To see where the density of TaNb2N3 (Amm2) comes to 10.515 g/cm³ within 0.010 g/cm³, I varied the strain along [100] under uniaxial stress and calculated each case with PBEsol in VASP. Runs are possible only at -1.5, -0.75, 0, +0.75 and +1.5 %.

Starting at 0 %, I got a value of 10.623 g/cm³. The last result was too high, and since stretching a crystal usually lowers its density, +1.5 % was the sensible next setting. That run gave 10.522 g/cm³. This meets the target of 10.515 g/cm³ within the tolerance, and I ended the search after two runs.